Finding the biaxial strain in the (001) plane at which Ti2SnPb3O9 (Cm) reaches a target density

At which biaxial strain in the (001) plane does the density of Ti2SnPb3O9 (Cm) reach 7.498 g/cm³, within 0.010 g/cm³? Runs with PBE in VASP answer this. The available settings are -0.75, 0, +0.75 and +1.5 %. No other setting can be run.

Starting at 0 %, the result is 7.418 g/cm³. It is known that stretching a crystal usually lowers its density. Because the current value is too low, the next run used -0.75 % and obtained 7.498 g/cm³. At -0.75 %, the value of 7.498 g/cm³ meets the target of 7.498 g/cm³, after two runs in all.